Candidates come from a set of 16 crystals that contain molybdenum, and optB88-vdW calculations in VASP give the Fermi velocity of each in turn until one reaches 7.4 ×10⁵ m/s, within 0.2 ×10⁵ m/s.

For each candidate, earlier calculations supply the mean nearest-neighbour distance, shown in the table that follows.

| candidate | mean nearest-neighbour distance (Å) |
|---|---|
| TaMo (Cmmm) | 2.7611 |
| InMo3 (P4/mmm) | 2.7547 |
| NbMo3 (Cmmm) | 2.7310 |
| TiMoC (P3m1) | 2.1219 |
| NbMoN2 (Pmm2) | 2.2134 |
| WMo (CsCl type) | 2.7488 |
| CoMo (Pmma) | 2.5908 |
| CrAlMo (I4mm) | 2.5658 |
| NbMo2 (I4/mmm) | 2.7585 |
| TaW2Mo (Pmmm) | 2.7696 |
| TiMo (Cmmm) | 2.6550 |
| VAlMo (I4mm) | 2.6404 |
| TaMo (CsCl type) | 2.7959 |
| NiMo (Pmma) | 2.6017 |
| RuMo (Pmma) | 2.6970 |
| MoP (WC type) | 2.4698 |

The search draws on earlier results for crystals that contain molybdenum, which show that a larger mean nearest-neighbour distance mostly comes with a higher Fermi velocity.

1. The first candidate is TiMoC, with a Fermi velocity of 2.1 ×10⁵ m/s.
2. Too low, so we turn to VAlMo, whose mean nearest-neighbour distance of 2.6404 Å is larger. It gives 2.7 ×10⁵ m/s.
3. This is too low, so the next candidate has a larger mean nearest-neighbour distance: TaW2Mo, at 2.7696 Å. It gives 7.5 ×10⁵ m/s.

This meets the target of 7.4 ×10⁵ m/s, and the search stops after three runs.